To identify which of 11 crystals that contain tantalum has a maximum zone-centre phonon frequency without LO shift of 346.63 cm⁻¹, within 20.00 cm⁻¹, candidates are calculated singly with SevenNet-0 in SevenNet 0.13.0.

The mean atomic mass of each candidate is already known and is listed below.

```
candidate	mean atomic mass (u)
Cs3TaNb2O9 (Cmmm)	60.6
Sr2LaTaO6 (P4/mmm)	59.1
TaMo7 (P4/mmm)	106.6
Rb3TaNb2O9 (Cm)	51.1
TaS (NiAs type)	106.5
TaGe (zinc blende)	126.8
Ta2IrRuO8 (Cmmm)	65.3
HfTaC (R3m)	123.8
Sr3Ta2O8 (R-3m)	57.9
Hf2Ta3CrSb2 (Pm)	149.4
ScTaPb2O6 (Pmm2)	73.6
```

The choice of candidates follows a trend seen in earlier results for crystals that contain tantalum, where a higher mean atomic mass mostly goes with a lower maximum zone-centre phonon frequency without LO shift. First, Rb3TaNb2O9 is calculated. Its maximum zone-centre phonon frequency without LO shift is 833.37 cm⁻¹. The value lies above the target, so TaMo7, whose mean atomic mass is higher at 106.6 u, is calculated next. It gives 182.31 cm⁻¹. The result is too low. The next candidate, ScTaPb2O6, has a lower mean atomic mass (73.6 u) and gives 718.06 cm⁻¹. A straight line through the last two results puts the target at a mean atomic mass of about 96.5 u. Of the remaining candidates, TaS comes nearest (106.5 u) and gives 332.69 cm⁻¹. This matches the target within the tolerance, so this crystal is the one sought.